Finding the pressure that gives Cr5Te8 (P-3m1) a chosen mean nearest-neighbour distance

The question for Cr5Te8 (P-3m1) is at which pressure its mean nearest-neighbour distance reaches 2.7323 Å, within 0.0010 Å. We answer it with MACE-MPA-0 calculations in MACE. The calculations can only be run at the following settings: 0, 0.5, 1 and 2 GPa.

The search begins at 0 GPa, where the value is 2.7366 Å.

Our current result is too high. We know from physics that pressure usually brings the atoms closer together. This points to 1 GPa as the next setting, and the calculation gives 2.7269 Å.

Drawing a straight line through the last two results, we expect the target near 0.44 GPa. We run the closest available setting, 0.5 GPa, and obtain 2.7324 Å.

This result is close enough to the target of 2.7323 Å, and the search stops after three runs.